The task is to find a crystal among 10 crystals of four elements whose transverse speed of sound is 2.406 km/s. A deviation of 0.070 km/s is allowed. We calculate one candidate after another with PET-OMat-S in UPET. The table below lists the mean nearest-neighbour distance of each candidate from earlier calculations.

| candidate | structure | mean nearest-neighbour distance (Å) |
|---|---|---|
| Al2In3SbAs4 | Cm | 2.582 |
| NbWAs2P2 | Cm | 2.536 |
| Ca2MgCdO4 | P3m1 | 2.182 |
| ErYCdHg | F-43m | 3.221 |
| PdPt3Si3Ge | Pm | 2.452 |
| MgHgTeSe | P3m1 | 2.720 |
| FeCoSiGe | P2_1 | 2.325 |
| Zn2CdHgO4 | P3m1 | 2.055 |
| Cd4Te2SeS | Cm | 2.704 |
| VZn2BO6 | R3 | 1.665 |

The choice is guided by earlier results for crystals of four elements. In those, the mean nearest-neighbour distance and the transverse speed of sound mostly move in opposite directions. A larger mean nearest-neighbour distance therefore points to a lower transverse speed of sound.

1. MgHgTeSe is calculated first. Its transverse speed of sound is 1.566 km/s.
2. The last result is too low. We therefore try Ca2MgCdO4, whose mean nearest-neighbour distance of 2.182 Å is smaller. This gives 2.918 km/s.
3. A straight line through the last two results puts the target at a mean nearest-neighbour distance of about 2.386 Å. Of the remaining candidates, FeCoSiGe comes nearest, with 2.325 Å. It gives 3.509 km/s.
4. FeCoSiGe did not behave as the rule of thumb predicts. Its result moved away from the target. The mean nearest-neighbour distance is only a rough guide. We go on. We are above the target. Next is Al2In3SbAs4, with a larger mean nearest-neighbour distance of 2.582 Å. Its result is 2.417 km/s.

This is the crystal we were looking for. The search stops here.